The task is to pick out, among 12 crystals that contain magnesium, one with a formation energy of −2.5129 eV/atom, within 0.1000 eV/atom. Each candidate is calculated in turn with MACE-MPA-0 in MACE 0.3.16.

What earlier calculations tell us about the mean nearest-neighbour distance of the candidates is summarised in this table.

| candidate | mean nearest-neighbour distance (Å) |
|---|---|
| MgCO3 (R-3c) | 1.46 |
| MgZn2Se3 (Imm2) | 2.51 |
| MgB2 (P6/mmm) | 2.00 |
| Mg5CuO6 (C2/m) | 2.11 |
| MgO (R3m) | 1.99 |
| Mg4SiSnO8 (F-43m) | 1.89 |
| Li2MgPb (P6_3/mmc) | 2.85 |
| MgSn3Se4 (Pm-3m) | 2.97 |
| MgZnAl4Te8 (F-43m) | 2.76 |
| MgAl (WC type) | 3.00 |
| MgZnCd2Hg2Te6 (C2) | 2.80 |
| MgZnSiO4 (I2_12_12_1) | 1.75 |

The choice is guided by a trend seen in earlier results for crystals that contain magnesium: those with a larger mean nearest-neighbour distance mostly have a higher formation energy as well. First in line is MgAl, with a calculated formation energy of 0.0366 eV/atom. Since the value is above the target, the search moves to a crystal with a smaller mean nearest-neighbour distance, namely MgZnSiO4 (1.75 Å), which gives −2.5501 eV/atom. MgZnSiO4 meets the target with −2.5501 eV/atom, after two runs.